Task: tune the pressure until TiWSe2S2 (P3m1) has a volume per atom of 19.7 Å³, within 0.1 Å³. All runs are rev-vdW-DF2 in Quantum ESPRESSO. The available settings are limited to 0, 1.5, 3 and 6 GPa, and the answer must be sought among these.

We started at 1.5 GPa and got 19.0 Å³. The value so far is too low. Since pressure lowers the volume per atom, the next run uses 0 GPa, which gives 19.7 Å³. Close enough to 19.7 Å³, so we're done.